A crystal with a chosen volume per atom among crystals of space group R-3m

The goal here is to find, among 14 crystals of space group R-3m, one with a volume per atom of 32.70 Å³, within 1.00 Å³. Candidates were calculated one after another with optB88-vdW in SIESTA 5.4.2. The candidates are listed below together with their mean atomic mass, which was already available.

```
candidate  mean atomic mass (u)
NbMoN2                       54
RbYS2                        60
Bi4Te5Se                    155
CaSi2                        32
VMoN2                        44
Mg3ZnO4                      25
In2Se3                       93
MnBi2S4                      86
MnBi2Te4                    140
BaI2                        130
MnBi2Se4                    113
SrPbF4                       62
ScGaN2                       36
In2S3                        65
```

Within crystals of space group R-3m, the mean atomic mass and the volume per atom have mostly risen together in earlier results: a higher mean atomic mass, a larger volume per atom. That helps decide where to look.

The first candidate is Mg3ZnO4, whose volume per atom comes out at 9.74 Å³.

Too low, so we looked for a higher mean atomic mass. The choice is MnBi2Se4, whose mean atomic mass is 113 u, and the result is 27.25 Å³.

The last two results, joined by a straight line, suggest a mean atomic mass of about 140 u. The nearest candidate still available is MnBi2Te4 at 140 u. It gives 32.91 Å³.

So this is the crystal we were after, and no further candidates need checking.